# Finding the strain along [0001] under uniaxial stress at which ZrS2 (CdI2 type) reaches a target volume per atom

Calculations with rev-vdW-DF2 in VASP are used to determine the strain along [0001] under uniaxial stress at which the volume per atom of ZrS2 (CdI2 type) equals 22.19 Å³, within a tolerance of 0.02 Å³. Each run must use one of the following settings: -1.5, -1, -0.5 and 0 %.

Starting at 0 %, the value comes out as 22.39 Å³. Because the current value is too high and stretching a crystal usually gives it more volume, the setting is moved accordingly. The run at −0.5 % gives 22.29 Å³.

According to a straight line through the last two points, the target lies at roughly −1.00 %. At −1 %, the nearest available setting, the value is 22.19 Å³. Since this is within the tolerance, the search is complete.